The volume per atom of 11 crystals that contain rubidium is computed candidate by candidate at the LDA level in VASP until a value of 31.439 Å³ within 0.600 Å³ is obtained. For every candidate, the mean atomic mass is already available and is listed below.

```
candidate,structure,mean atomic mass (u)
Rb2TeBr6,Fm-3m,86.4
RbLaF4,R-3m,50.1
RbInCuN2,P-4m2,58.4
RbPbI2Br,Pmmm,125.3
RbKW2O6,Fm-3m,58.8
RbGaCuP2,P-4m2,56.1
RbZn2AsSe,I-4m2,74.0
Cs2RbBiF6,Fm-3m,67.4
RbCuPb2Cl6,P4/mmm,77.6
RbYAl8,C2/m,39.0
RbSrLi2Se4,I4mm,62.9
```

Earlier results for crystals that contain rubidium show that a higher mean atomic mass mostly goes with a larger volume per atom, and this trend is used to guide the choice of candidates.

The first candidate, RbInCuN2, yields a volume per atom of 18.645 Å³.

The value falls short of the target, so a candidate with a higher mean atomic mass is chosen. For RbCuPb2Cl6 (77.6 u), 31.229 Å³ is obtained.

With this value, the target of 31.439 Å³ is reached, and this crystal was taken as the answer after two runs.